### Finding the biaxial strain in the (110) plane that gives SrF2 (fluorite) the wanted minimum optical phonon frequency

For SrF2 (fluorite), the biaxial strain in the (110) plane is varied until the minimum optical phonon frequency is 206.42 cm⁻¹ within 0.70 cm⁻¹. Each run is a PBEsol calculation in the unnamed code. The settings open to us are limited to -0.5, 0, +0.5 and +1 %.

A first calculation at 0 % yields 212.61 cm⁻¹.

That is too high, and one run does not show which way to go, so a second run is made at +1 %. It gives 199.48 cm⁻¹.

By a straight line through the last two points, the target lies at about +0.47 %. The run at +0.5 %, the closest setting available, gives 206.09 cm⁻¹.

This is within the tolerance, so the search ends.

Full run list, in order:

| strain (%) | min. optical phonon at Γ (cm⁻¹) |
|---|---|
| 0 | 212.61 |
| 1 | 199.48 |
| 0.5 | 206.09 |